The question is at what biaxial strain in the (001) plane the lattice thermal conductivity at 300 K of ScNiSb (half-Heusler) reaches 14.8 W/(m K), to within 0.2 W/(m K). It is answered by calculations with PET-OMAD-S+D3(BJ) in UPET. We can run at 0, +0.75, +1.5 and +2.25 % and at no other settings.

A first calculation at 0 % comes out at 15.6 W/(m K).

As the opening run used the end-most setting and the result was too high, the search can only go one way from here. +1.5 % gave 13.6 W/(m K).

Drawing a straight line through the last two points puts the target near +0.60 %. We run the nearest available setting, +0.75 %, and get 14.7 W/(m K).

That is near enough to 14.8 W/(m K). Search finished after three runs.

Summary of the runs, in chronological order:

```json
[
  {"strain (%)": 0, "lattice thermal conductivity at 300 K (W/(m K))": 15.6},
  {"strain (%)": 1.5, "lattice thermal conductivity at 300 K (W/(m K))": 13.6},
  {"strain (%)": 0.75, "lattice thermal conductivity at 300 K (W/(m K))": 14.7}
]
```